Among 12 crystals of four elements, one with a volume per atom of 16.0 Å³, within 0.7 Å³, is to be found. Candidates are calculated one at a time with MACE-MPA-0 in MACE. The mean atomic mass of each candidate is already known and is listed below.

```
candidate	structure	mean atomic mass (u)
Ba3HfTi2O9	P-3m1	55
TaV4CN4	P3m1	45
BaIn2SbP	P6_3mc	104
CrWMo2N4	P3m1	60
CoNiRuGe6	Imm2	73
AlB3Sb2N2	P3m1	41
Ga2Fe3Co3Rh2	P4mm	69
CaNb2PbO6	P4mm	53
Nb6WC2N5	P3m1	60
SnPbSeS	P4/mmm	109
MgPbSeS	P4/mmm	86
Co3PtRuSi10	Imm2	50
```

Among crystals of four elements, a higher mean atomic mass has mostly gone with a larger volume per atom in earlier results. The choice is guided by this.

AlB3Sb2N2 is calculated first. Its volume per atom comes out as 13.1 Å³.

Below target, so the next candidate has a higher mean atomic mass: Co3PtRuSi10 at 50 u, giving 14.0 Å³.

Linear estimate: a mean atomic mass of about 70 u. Nearest remaining candidate: Ga2Fe3Co3Rh2, at 69 u. Result: 12.6 Å³.

The result for Ga2Fe3Co3Rh2 moved away from the target, against the rule of thumb. So the mean atomic mass is not all that counts. The search continues. Since the last value falls short of the target, a candidate with a higher mean atomic mass is chosen. CoNiRuGe6 (73 u) gives 16.1 Å³.

This crystal matches the target, so the search is stopped. Total: four runs.